Using Quantum ESPRESSO with PBEsol, the ionisation energy is calculated for one candidate at a time, to find which of 9 films that contain zirconium has a value of 7.7 eV, within 0.2 eV.

Earlier calculations give the band gap for every candidate, as shown in the following table.

```
candidate          crystal structure                    film  band gap (eV)
Zr3Hf3S4O8(001)                    –   8 Å, S at the surface            2.0
Li2ZrF6(10-10)                 P-31m                  12.9 Å            6.8
ZrGeO4(101)                   I4_1/a                  13.3 Å            3.4
ZrSiC2(11-20)                    R3m                   6.6 Å            0.7
BaSrZrTiO6(100)                  I-4                   8.6 Å            2.8
ZrSiO4(100)                    I-4m2                   9.3 Å            2.8
CaZrNi2Sb2(11-20)                R3m                   4.3 Å            0.4
Zr3Sn3Te2S10(110)                  –  8 Å, Te at the surface            0.3
ZrTiO4(100)                   Pmn2_1                   3.9 Å            4.2
```

Previous results for films that contain zirconium indicate that the ionisation energy is mostly higher where the band gap is larger. This relation guided the search.

The first calculation is for ZrSiO4(100) and gives 5.4 eV. Since the result is below the target, a crystal with a larger band gap is chosen next. This is Li2ZrF6(10-10), whose band gap is 6.8 eV, and it gives 8.8 eV. The result lies above the target, so ZrTiO4(100) is tried next, as its band gap is smaller (4.2 eV). It gives 7.6 eV. Since this lies within the tolerance, this crystal is the one being searched for.